We want to find, among 12 crystals that contain aluminium, a crystal with a maximum zone-centre phonon frequency without LO shift of 329.58 cm⁻¹, allowing 20.00 cm⁻¹ either way. The maximum zone-centre phonon frequency without LO shift is calculated for one candidate after another with PBEsol in VASP 6.6.1.

Before we start, it helps to look at the mean nearest-neighbour distance of each candidate, which is known from earlier calculations.

```
candidate      structure  mean nearest-neighbour distance (Å)
AlN             P6_3/mmc                                1.906
ScAl5N6               R3                                1.906
Al2CuAg              R3m                                2.621
ZrAlPd2          Heusler                                2.765
Al2Ru              P-3m1                                2.539
AlIn2Sb2N          I-4m2                                2.450
Al3SbAs2            Imm2                                2.492
AlInO3               R-3                                1.939
ZnAlC       half-Heusler                                2.272
AlGa3P2N2           Cmm2                                2.070
AlGa3InAs5           R3m                                2.467
Al4CuRu             R-3m                                2.498
```

When we look at earlier results for crystals that contain aluminium, a larger mean nearest-neighbour distance tends to go with a lower maximum zone-centre phonon frequency without LO shift. That gives us a sensible way to choose.

Starting with AlN, we get a maximum zone-centre phonon frequency without LO shift of 687.97 cm⁻¹.

The result is above the target. Following the rule of thumb, we move to a larger mean nearest-neighbour distance and choose Al4CuRu (2.498 Å), which gives 315.82 cm⁻¹.

This crystal matches the target closely enough, and the search is complete.